Using PBEsol in SIESTA 5.4.2, we will search for the thickness of a film with (10-10) faces at which the minimum direct gap of BP (wurtzite) comes to 1.40 eV, allowing a deviation of 0.02 eV. One detail to keep in mind is that the crystal structures were relaxed with r2SCAN before these calculations were made. Before you choose, check which settings are available. The calculations exist only for 8.3, 11, 13.8 and 16.5 Å.

At 11 Å, the first run comes out at 1.46 eV.

That is too high. With only one run, we do not yet know which way to go, so a second run is made at 13.8 Å. It gives 1.39 eV. This result is close enough to the target of 1.40 eV, and the search stops here after two runs.